## Choice of biaxial strain in the (0001) plane for a target volume per atom of ZrHf2MoN4 (P3m1)

The volume per atom of ZrHf2MoN4 (P3m1) should reach 11.244 Å³, within 0.030 Å³. The biaxial strain in the (0001) plane needed for this is found by PBEsol calculations in the unnamed code. Only the settings -2, -1, 0, +1 and +2 % are accessible to the calculations.

At 0 %, the first run yields 11.398 Å³. The result so far is too high. The search continues on the side indicated by the fact that stretching a crystal usually gives it more volume, with -2 % giving 11.089 Å³.

A straight line through the two latest results meets the target near -1.0 %, so -1 % is run next. It gives 11.248 Å³. This satisfies the target within tolerance, and the search ends.

Summary of all runs in order of execution:

| strain (%) | volume per atom (Å³) |
|---|---|
| 0 | 11.398 |
| -2 | 11.089 |
| -1 | 11.248 |